Using LAMMPS 22 Jul 2025 with EAM, several runs were made to find the thickness of a film with (001) faces at which Ta (bcc) has a mean nearest-neighbour distance of 2.853 Å, allowing a difference of 0.001 Å. It should be kept in mind that runs are possible only at 6.6, 11.5, 16.4 and 21.3 Å.

At 11.5 Å, the first calculation gives 2.848 Å. This is lower than the target. To see which direction helps, a second run is made at 16.4 Å, with a result of 2.851 Å.

The result is closer but still short of the target, so the next run is at 21.3 Å, further in the same direction. It gives 2.853 Å. Since this lies within the tolerance, no further runs are needed.